# Biaxial strain in the (0001) plane and the mean nearest-neighbour distance of Si3Ge (R3m)

At which biaxial strain in the (0001) plane does the mean nearest-neighbour distance of Si3Ge (R3m) come to 2.3607 Å, within a tolerance of 0.0020 Å? This is established through calculations with PET-OMat-S using UPET 0.3.1. Only the settings -2, -1, 0, +1 and +2 % are accessible to calculation.

The starting point is 0 %, which gives 2.3796 Å. It is known that stretching a crystal usually moves its atoms apart. As the value at this stage is too high, the search proceeds to -1 %, which gives 2.3708 Å. A straight line fitted to the last two values meets the target at approximately -2.1 %. The run at -2 %, the setting closest to this estimate, returns 2.3601 Å. This agrees with the target within the tolerance, so no further calculation is required.